Target: a lattice parameter a of 4.9819 Å for TaC (rock salt), within 0.0300 Å. The setting varied is share of C replaced by P, and each run uses LDA in VASP. The available settings are limited to 0, 25, 50, 75 and 100 %.

The search starts at 75 %, which gives 4.8708 Å. The result falls short of the target. To find the direction, a second run is made at 50 %, which gives 4.7344 Å.

Drawing a straight line through the last two results gives about 95 %, so the next run is at 100 %, the nearest setting. It gives 4.9952 Å. The result is close enough to the target, and no further runs are needed.